## Choosing the biaxial strain in the (001) plane to tune the density of AlFe (CsCl type)

We searched for the biaxial strain in the (001) plane that brings the density of AlFe (CsCl type) to 5.898 g/cm³ within 0.010 g/cm³, using PBEsol in Quantum ESPRESSO 7.5. The possible settings are -1.2, 0, +1.2 and +2.4 %, and no others.

The run at 0 % comes first and gives 5.971 g/cm³. +2.4 % is run next, because the value is too high and stretching a crystal usually lowers its density. It gives 5.835 g/cm³.

A linear estimate from the last two runs puts the target at about +1.3 %, so we run the closest setting, +1.2 %, and get 5.900 g/cm³. This lies close enough to the target of 5.898 g/cm³, and the search is complete after three runs.